# Finding a target density among crystals of space group Cmmm

Calculations with PBE in VASP are used to identify which of 16 crystals of space group Cmmm reaches a density of 10.17 g/cm³, within 0.30 g/cm³, by taking the candidates one at a time. Below, the candidates are listed together with their mean atomic mass, which is already known.

```
candidate	mean atomic mass (u)
Ag	107.9
LiSi2N2	18.2
SnTe2	124.6
GaP4	38.7
Sn2TeO2	79.4
HoHgF4	73.6
Be3TeSe2	52.1
GaSi3S2	36.3
NaCl	29.2
GaIn3SbN	91.7
Si2P3	29.8
Al3Si2I	44.0
LiSc3	35.5
Li3Si2N	15.2
CdHg	156.5
TiMo3Si8	46.7
```

In earlier results for crystals of space group Cmmm, a higher mean atomic mass has mostly been accompanied by a higher density. We use this trend to decide which of the candidates to examine. We start with TiMo3Si8, for which the calculation gives 5.65 g/cm³. Since the value lies below the target, we turn to a crystal with a higher mean atomic mass, namely SnTe2 with 124.6 u, and obtain 5.59 g/cm³. SnTe2 brings the value further from the target, contrary to the guide. The mean atomic mass is therefore not all that counts, and the search continues. Being below the target, the result points toward a higher mean atomic mass, so we calculate CdHg (156.5 u) and find 10.36 g/cm³. This is within the tolerance around the target of 10.17 g/cm³, so the crystal sought has been found.